## Tuning the share of P replaced by As to reach a chosen lattice parameter a in AlGa3In2P6 (Cm)

Here is the question. At which share of P replaced by As does the lattice parameter a of AlGa3In2P6 (Cm) reach 15.138 Å, within 0.030 Å? We answer it with PBEsol calculations in VASP 6.6.1. There are runs at 0, 16.7, 50, 83.3 and 100 %. Those are the only settings we can use.

We start at 50 %. The result is 14.980 Å. The result is too low. We need a second point to see the trend. At 83.3 % we get 15.140 Å. This is close enough to 15.138 Å. We are done, after two runs. Interpolating between the runs, exactly 15.138 Å would come at about 82.9 %.